### Which share of Pb replaced by Ge gives MgHgPb2As4 (I-4) the wanted density

This section looks for the share of Pb replaced by Ge at which the density of MgHgPb2As4 (I-4) is 5.820 g/cm³, within 0.050 g/cm³. All runs use r2SCAN in VASP. Calculations can be carried out only at the following settings: 0, 25, 50, 75 and 100 %.

The first run, at 0 %, gives 6.569 g/cm³.

With the first run at the end of the available range and its result too high, all remaining candidates lie on one side. 25 % is tried next and gives 6.354 g/cm³.

A run further on, at 50 %, follows because the last step went the right way but stopped short. It gives 6.115 g/cm³.

From a linear estimate through the last two runs, the target lies near 81 %. The run at 75 %, the closest available, gives 5.855 g/cm³.

This meets the target of 5.820 g/cm³ within the tolerance, and no further runs are needed after four runs.